Which of the crystals that contain lead has the wanted volume per atom

The task is to find, among 12 crystals that contain lead, one with a volume per atom of 34.63 Å³, to within 0.90 Å³. Each candidate is calculated separately with PBE in Quantum ESPRESSO. The table below lists each candidate with its mean atomic mass, which is known in advance.

<table>
<tr><th>candidate</th><th>mean atomic mass (u)</th></tr>
<tr><td>Cs2SnPbCl6 (P4/mmm)</td><td>80.44</td></tr>
<tr><td>ZrTiPb2O6 (I4/m)</td><td>64.95</td></tr>
<tr><td>PbClF (P6_3/mmc)</td><td>87.22</td></tr>
<tr><td>SnPb3TeS3 (P4/mmm)</td><td>120.51</td></tr>
<tr><td>SrCa3Pb12 (Im-3m)</td><td>168.39</td></tr>
<tr><td>Ge2Sn3Pb (P3m1)</td><td>118.10</td></tr>
<tr><td>Hg3Pb5Se4S4 (R3m)</td><td>130.12</td></tr>
<tr><td>SrZr2PbO6 (P4/mmm)</td><td>57.33</td></tr>
<tr><td>CdPbI4 (P4/mmm)</td><td>137.87</td></tr>
<tr><td>Ba2PbO4 (Pbam)</td><td>77.98</td></tr>
<tr><td>Pb4Te3Se (Pm-3m)</td><td>161.32</td></tr>
<tr><td>SiGe2Pb (Pmm2)</td><td>95.14</td></tr>
</table>

To choose among the candidates, we use what earlier results for crystals that contain lead show: a higher mean atomic mass mostly comes with a larger volume per atom. We begin with PbClF. Its volume per atom comes out as 21.94 Å³. Since the result lies below the target, we turn to a crystal with a higher mean atomic mass. This is CdPbI4, at 137.87 u, and it gives 39.74 Å³. A straight line through the last two results puts the target at a mean atomic mass of about 123.33 u. Of the candidates left, SnPb3TeS3 comes nearest (120.51 u), and it gives 28.65 Å³. A linear estimate from the last two results places the target near a mean atomic mass of 129.87 u. The closest remaining candidate is Hg3Pb5Se4S4, at 130.12 u. It gives 34.25 Å³. With this result the search is complete, and this is the crystal that was looked for.